### Tuning the mean nearest-neighbour distance of AlGaIn4N6 (Cm) by varying the strain along [001] under uniaxial stress

The question was at which strain along [001] under uniaxial stress AlGaIn4N6 (Cm) would have a mean nearest-neighbour distance of 2.0371 Å, to within 0.0005 Å. Calculations with PET-OMAD-S in UPET 0.3.1 were used to answer it. We were able to run the calculations at -2, -1, 0, +1 and +2 % and at no other settings.

At 0 %, the first calculation gave 2.0324 Å. At this point the value was too low. From physics, stretching a crystal usually moves its atoms apart. Following this, +1 % was run next and gave 2.0348 Å. From a straight line through the two most recent runs, the target lay at about +2.0 %. The next run was made at +2 %, the nearest available setting, and gave 2.0373 Å. As this was close enough to 2.0371 Å, the search was finished.

The following table summarises the runs described above in the order in which they were performed.

| strain (%) | mean nearest-neighbour distance (Å) |
|---|---|
| 0 | 2.0324 |
| 1 | 2.0348 |
| 2 | 2.0373 |